From 8 crystals that contain zirconium, a crystal with a density of 7.1 g/cm³, within 0.2 g/cm³, was sought. Each candidate was calculated individually with PET-OMat-S in UPET.

Known values of the mean atomic mass for all candidates were as follows.

| candidate | mean atomic mass (u) |
|---|---|
| ZrCoPt2Si4 (Pm) | 81.6 |
| Zr3Sn3N8 (R3) | 53.0 |
| Zr4AlInC2 (P-6m2) | 66.3 |
| Zr2Si3C5 (P3m1) | 32.7 |
| Sc2ZrN3 (Immm) | 37.2 |
| ZrTaC2 (P-3m1) | 74.0 |
| ZrHf2WN4 (P-3m1) | 86.0 |
| Zr2NbN3 (Immm) | 52.9 |

Earlier results for crystals that contain zirconium showed that those with a higher mean atomic mass mostly had a higher density. This guided the choice of candidates.

The initial candidate, Zr3Sn3N8, gave a density of 5.5 g/cm³. As the last result was too low, the search moved to a higher mean atomic mass and took Zr4AlInC2 (66.3 u), giving 6.1 g/cm³. Since the value fell short of the target, the next candidate had a higher mean atomic mass. This was ZrTaC2 (74.0 u), which gave 10.2 g/cm³. No further candidate was calculated. Taken together, the results and the search rule indicated mean atomic mass between 66.3 u and 74.0 u for the wanted crystal, yet no untried candidate had a value there. Of all the results, that of Zr4AlInC2 came closest, with 6.1 g/cm³.